This section reports on a search among 11 crystals that contain cobalt for one with a mean nearest-neighbour distance of 2.6703 Å, with a tolerance of 0.0060 Å. Each candidate is calculated in turn with EAM in LAMMPS 22 Jul 2025.

The search can draw on the mean atomic mass, which is known for each candidate and listed below.

| candidate | structure | mean atomic mass (u) |
|---|---|---|
| Fe2Co3Au3 | Pmmm | 109.9 |
| CoCu3 | Fm-3m | 62.4 |
| Co2Au3 | R-3m | 141.8 |
| CoNi2Mo | F-43m | 68.1 |
| FeCo5 | P-62m | 58.4 |
| CoNi3Pd4 | R3m | 82.6 |
| Co3Ni2Pd5 | Cmmm | 82.6 |
| FeCo3Pt4 | P-4m2 | 126.6 |
| Fe4Co3Ni | Im-3m | 57.4 |
| Ta3Co2WMo3 | R3 | 125.8 |
| FeCo2Ni | R3m | 58.1 |

For crystals that contain cobalt, a higher mean atomic mass has mostly been accompanied by a larger mean nearest-neighbour distance in earlier results. This relation is used to direct the search. The search started from Ta3Co2WMo3, for which the calculated mean nearest-neighbour distance is 2.6532 Å. Since the value falls short of the target, the next candidate was chosen with a higher mean atomic mass. This is FeCo3Pt4, at 126.6 u, and the result was 2.5697 Å. For FeCo3Pt4, the rule of thumb did not hold: the result moved away from the target. Evidently more than the mean atomic mass is involved, and the search proceeds. As the value is too low, the search moved to a higher mean atomic mass, taking Co2Au3 (141.8 u). The outcome was 2.6716 Å. The target is thus met by Co2Au3, at 2.6716 Å.